The aim of this numerical experiment is to find, among 14 crystals that contain zinc, one whose bulk modulus is 65.8 GPa within 4.0 GPa. The bulk modulus is calculated with MACE-MPA-0 in MACE, one candidate at a time.

Earlier calculations provide the mean nearest-neighbour distance for every candidate, and these values are collected in the table below.

| candidate | structure | mean nearest-neighbour distance (Å) |
|---|---|---|
| Sc3ZnGaCdO8 | R3m | 2.063 |
| ZrZn4Sb2P2 | P4/mmm | 2.546 |
| Mg3Zn5Te8 | Pm | 2.713 |
| CaZnO2 | P-6m2 | 2.180 |
| Mg3ZnCoO5 | Imm2 | 2.135 |
| ZnAg2SnO4 | P-3m1 | 2.095 |
| MgZnGeO4 | Imma | 1.956 |
| ZnCdFeNi | Pmm2 | 2.608 |
| Ca8ZnSnO10 | R-3m | 2.391 |
| MgZn2CdTe4 | Cm | 2.732 |
| MgZn4O5 | R3m | 2.001 |
| Mg3Zn2Se5 | C2/m | 2.702 |
| V3Zn8Ag | P4/mmm | 2.718 |
| MgZn4SeS4 | R3m | 2.391 |

In earlier results for crystals that contain zinc, those with a larger mean nearest-neighbour distance have mostly shown a lower bulk modulus, and the selection of candidates relies on this. The first candidate is Ca8ZnSnO10, for which the bulk modulus comes out as 108.5 GPa. The result is above the target, so we continue with MgZn2CdTe4, a candidate with a larger mean nearest-neighbour distance (2.732 Å), and obtain 39.7 GPa. From the last two results on a straight line, the target lies at about 2.603 Å in mean nearest-neighbour distance. The run on ZnCdFeNi (2.608 Å) gives 103.9 GPa. By a straight line through the last two results, the target lies near a mean nearest-neighbour distance of 2.682 Å. Mg3Zn2Se5 comes closest among the rest (2.702 Å) and gives 65.2 GPa. Since the value falls inside the tolerance, the search ends here with this crystal as the one sought.